The lattice parameter a of GaInN2 (Pmc2_1) depends on the share of N replaced by As. Target: 3.3639 Å, tolerance 0.0080 Å. Each run is a PET-MAD-S 1.6 calculation in UPET. Results can be obtained only for 0, 25, 50, 75 and 100 %.

First run, at 0 %: 3.3464 Å. Run one was made at an extreme setting and came out too low. That leaves settings on one side only. 50 % is next, with a result of 3.8054 Å. The results at 0 % and 50 % bracket the target. We run at 25 %. Result: 3.3888 Å. No setting meets the tolerance. The target 3.3639 Å lies between the results for 0 % and 25 %, two neighbouring settings. Neither is close enough. The nearest is 0 %, with 3.3464 Å. A straight line between the two results reaches the target at about 10 %.